The aim of this search is to find the biaxial strain in the (100) plane at which the strain normal to the plane of NbW2MoSi8 (Cmmm) reaches 1.0 %, within 0.1 %. The question is answered with PBEsol calculations in VASP. The calculations are possible at the settings -3, -1.5, +1.5 and +3 % and at no others.

The initial run is made at -1.5 % and gives 0.5 %. A crystal that is stretched in a plane usually gets thinner across it, as is known from physics. With the current value too low, this fixes the side on which the next setting lies, and -3 % was therefore run. Its result was 1.0 %. This is within the tolerance, and the search ends here after two runs.